Screening films with (010) faces by minimum direct gap

The aim is to find, among 14 films with (010) faces, one with a minimum direct gap of 2.908 eV ± 0.200 eV. Candidates are calculated one by one with r2SCAN in the unnamed code. The mean nearest-neighbour distance of each candidate is known from earlier calculations:

| candidate | crystal structure | film | mean nearest-neighbour distance (Å) |
|---|---|---|---|
| Sc2GeTe3Se(010) | Imm2 | 5.8 Å | 2.7035 |
| VTlO3(010) | Pbcm | 21.9 Å | 1.9022 |
| SnPb4Te2S3(010) | I4mm | 12.5 Å | 2.8216 |
| Cs6InAs3(010) | P2_1/m | 12.9 Å | 3.2061 |
| SrCa4O5(010) | C2/m | 3.4 Å | 2.1621 |
| RuAs2(010) | Pnnm | 15.4 Å | 2.4276 |
| Ga3In3Sb2As4(010) | Cm | 19.2 Å | 2.5416 |
| Na5LiC6(010) | Imm2 | 12.1 Å | 1.8759 |
| AlGaIn4As6(010) | Cm | 12.6 Å | 2.5230 |
| BaMgF4(010) | Cmc2_1 | 14.6 Å | 2.0726 |
| AlGaIn2Sb4(010) | Cm | 4.5 Å | 2.6635 |
| Mg2TaN3(010) | C2/m | 9.2 Å | 2.0421 |
| CsCN(010) | Amm2 | 8.6 Å | 1.8649 |
| Ba2ZnAsN(010) | P2_1/m | 4.1 Å | 2.1822 |

Earlier results for films with (010) faces show that those with a larger mean nearest-neighbour distance mostly have a smaller minimum direct gap. This guides the choice.

1. We start with Ba2ZnAsN(010), which gives 1.123 eV.
2. Too low. Next is CsCN(010), whose mean nearest-neighbour distance is smaller at 1.8649 Å. The result is 5.394 eV.
3. The linear estimate for the mean nearest-neighbour distance is about 2.0496 Å. Mg2TaN3(010) comes closest among the remaining candidates, at 2.0421 Å. Result: 0.869 eV.
4. A linear estimate from the last two results gives a mean nearest-neighbour distance of about 1.9623 Å. The closest remaining candidate is VTlO3(010) (1.9022 Å), which gives 3.033 eV.

This meets the target of 2.908 eV. The search ends here.